# Picking a crystal by longitudinal speed of sound from crystals that contain carbon

Question: which of the 13 crystals that contain carbon has a longitudinal speed of sound of 5.1 km/s, within 0.1 km/s? I calculate the longitudinal speed of sound with SevenNet-l3i5 in SevenNet, one candidate at a time.

From earlier calculations I already have the volume per atom of each candidate:

| candidate | structure | volume per atom (Å³) |
|---|---|---|
| Ti5AlSiC3 | R3m | 12.901 |
| Mo2AlC | P-6m2 | 13.406 |
| TiTaSiC | R3m | 13.355 |
| TiMoC | R3m | 12.681 |
| Ta2NbC3 | P3 | 12.100 |
| Ta2C | CdI2 type | 14.033 |
| TaMoC2 | P-3m1 | 11.353 |
| TiVC2 | Imma | 9.576 |
| HfVSiC | R3m | 13.471 |
| Mo2GeC | P-6m2 | 13.290 |
| Nb5C2N3 | R-3m | 11.224 |
| Si5GeSnC5 | P3m1 | 12.786 |
| HfTiNb2C4 | C2/m | 11.425 |

My choice follows earlier results for crystals that contain carbon, in which a larger volume per atom mostly came with a lower longitudinal speed of sound.

The first crystal I calculate is Mo2AlC, with a longitudinal speed of sound of 6.7 km/s. Since the value is too high, I pick Ta2C, whose volume per atom is larger at 14.033 Å³. Result: 5.1 km/s. The search ends with Ta2C at 5.1 km/s, in two runs.